## Matching a wanted maximum zone-centre phonon frequency without LO shift within crystals of three elements

Out of 9 crystals of three elements, we want the one with a maximum zone-centre phonon frequency without LO shift of 214 cm⁻¹, within 20 cm⁻¹. Candidates are calculated in turn with SevenNet-l3i5, using SevenNet 0.13.0. Here is the mean nearest-neighbour distance of each candidate, as found in earlier calculations.

| candidate | structure | mean nearest-neighbour distance (Å) |
|---|---|---|
| Si4SnC5 | I-4 | 1.93 |
| Ni2RuSn | Heusler | 2.62 |
| LaFeS3 | cubic perovskite | 2.45 |
| Al4CoAg | R-3m | 2.42 |
| Sr5AlIn4 | P4/mmm | 3.49 |
| MgHg3O4 | Cmmm | 2.23 |
| Ce3ZrO8 | P4/mmm | 2.32 |
| ScNbO4 | Cmmm | 2.02 |
| GaInAs2 | P-4m2 | 2.56 |

Earlier results for crystals of three elements show that those with a larger mean nearest-neighbour distance mostly have a lower maximum zone-centre phonon frequency without LO shift. We use this to choose the next candidate.

The first calculation, for Al4CoAg, gives a maximum zone-centre phonon frequency without LO shift of 397 cm⁻¹.

Above the target, so a larger mean nearest-neighbour distance is next: Ni2RuSn with 2.62 Å. Result: 179 cm⁻¹.

A straight line through the last two results puts the target at a mean nearest-neighbour distance of about 2.59 Å. The nearest remaining candidate is GaInAs2, at 2.56 Å, and it gives 218 cm⁻¹.

That matches the target 214 cm⁻¹ within the tolerance, so this is the crystal we wanted.